At which strain along [0001] under uniaxial stress does the maximum zone-centre phonon frequency without LO shift of K2PdC2 (P-3m1) reach 1855.23 cm⁻¹, within 4.00 cm⁻¹? This is determined by calculations with PET-MAD-S 1.6 in UPET. No settings other than -1.2, 0, +1.2 and +2.4 % were considered in the calculations.

The first run, at 0 %, gives 1819.97 cm⁻¹.
As the value is too low and a single run gives no direction, a further run at -1.2 % is required. It gives 1856.20 cm⁻¹.
This meets the target: at -1.2 %, 1856.20 cm⁻¹ is obtained. In total, two runs were made.